Which of the indium-doped crystals has the wanted substitution energy?

Which of these 14 indium-doped crystals has a substitution energy of 2.044 eV, within 0.200 eV? To answer that, the candidates were calculated one at a time with PBE in VASP.

Here is the distance to the site's neighbours of each candidate, taken from earlier calculations:

```
candidate,crystal structure,defect,mean distance to neighbours (Å)
Mg2SiGeO6,R3,"In-doped, cell of 40 atoms",2.14
Ge3N4,I-43d,"In-doped, cell of 28 atoms",2.10
Au4SnBi,R3,"In-doped, cell of 24 atoms",3.34
Li2CdPb,Heusler,"In-doped, cell of 32 atoms",3.00
Mg2Al3GaO8,C2/m,"In-doped, cell of 28 atoms",2.17
Ba2TaSnO6,P4/mmm,"In-doped, cell of 40 atoms",2.18
CaBe2Ge2,P4/nmm,"In-doped, cell of 30 atoms",2.53
ZnPd,P4/mmm,"In-doped, cell of 32 atoms",2.82
Mg3ZnN,Pm-3m,"In-doped, cell of 35 atoms",3.07
GaAl3As4,Pm,"In-doped, cell of 32 atoms",2.64
Zr2AlN,P6_3/mmc,"In-doped, cell of 32 atoms",3.15
HfGeO4,I4_1/a,"In-doped, cell of 24 atoms",2.05
ZnTe,zinc blende,"In-doped, cell of 32 atoms",2.94
AgSnSe2,R-3m,"In-doped, cell of 28 atoms",2.85
```

Among indium-doped crystals, a larger distance to the site's neighbours has mostly gone with a lower substitution energy in earlier results. I used that to guide the choice.

I started with In-doped ZnPd, which gives 1.757 eV. That is too low, so the next candidate should have a smaller distance to the site's neighbours: In-doped GaAl3As4, with a distance to the site's neighbours of 2.64 Å. It gives 0.282 eV. The result for In-doped GaAl3As4 moved away from the target, against the rule of thumb, so the distance to the site's neighbours is not all that counts. The search goes on. Since the value falls short, the next candidate is In-doped Ba2TaSnO6, whose distance to the site's neighbours of 2.18 Å is smaller. The result is −0.938 eV. This time the rule of thumb failed: In-doped Ba2TaSnO6 ended up further from the target. Clearly there is more to it than the distance to the site's neighbours, but the search continues. Since the value falls short, the next candidate is In-doped HfGeO4, whose distance to the site's neighbours of 2.05 Å is smaller. The result is 2.739 eV. From a linear estimate based on the last two results, a distance to the site's neighbours of about 2.07 Å is needed. Among the remaining crystals In-doped Ge3N4, at 2.10 Å, is nearest to that. It gives 2.005 eV. That is close enough to 2.044 eV, so the search stops with this crystal.